Target: a volume per atom of 25.75 Å³ for InP (wurtzite), within 0.01 Å³. Calculations with Vashishta in LAMMPS search over strain along [11-20] under uniaxial stress. Available settings for runs: -2.4, -1.6, -0.8 and 0 %, and none in between.

A first calculation at 0 % yields 25.84 Å³. The value so far is too high. Since stretching a crystal usually gives it more volume, the next run uses -0.8 %, which gives 25.75 Å³. That meets the target of 25.75 Å³ within tolerance. The search stops here, after two runs.